Take HfO2 (rutile). We change its strain along [100] under uniaxial stress until the volume per atom is 12.25 Å³, within 0.01 Å³. The calculations are PET-OMAD-S+D3(BJ), done in UPET 0.3.1. The catch is that runs exist for 0, +1.2, +2.4 and +3.6 % and for nothing in between.

The search begins at 0 %, which gives 12.22 Å³. The value came out too low. What we know is that stretching a crystal usually gives it more volume. So +2.4 % is the sensible next step. It gives 12.28 Å³.

A linear estimate from the last two points puts the target near +1.2 %. We run at +1.2 %, the closest available setting. That gives 12.25 Å³. That result falls inside the tolerance. The search ends here, with three runs in total.

All the runs are collected in the table that follows. The order is the order in which they were made.

```
strain (%)  volume per atom (Å³)
0                          12.22
2.4                        12.28
1.2                        12.25
```